Using PBE+D3(BJ) in SIESTA, we calculate the Debye temperature of 8 crystals that contain chlorine one after another until one reaches 247 K within 4 K.

The table collects the mean atomic mass of the candidates, which we know before starting.

```
candidate   structure  mean atomic mass (u)
LiAgCl2          R-3m                 46.43
Cs2CdCl4       I4/mmm                 74.29
KCl         rock salt                 37.27
Mg2PCl            R3m                 28.76
Mg2AsCl           R3m                 39.75
Cs2CdCl2F2     I4/mmm                 69.59
CsSnI2Cl         Pmmm                108.17
KSr2AsCl2       P-6m2                 60.03
```

We rely on earlier results for crystals that contain chlorine, in which a higher mean atomic mass mostly accompanies a lower Debye temperature, to select among the candidates.

We start with KSr2AsCl2, whose Debye temperature comes out at 222 K. To bring the value up, we select LiAgCl2, whose mean atomic mass of 46.43 u is lower, and obtain 230 K. This is too low, so we turn to a crystal with a lower mean atomic mass: KCl, with 37.27 u, gives 248 K. This crystal is the one sought, and the search ends.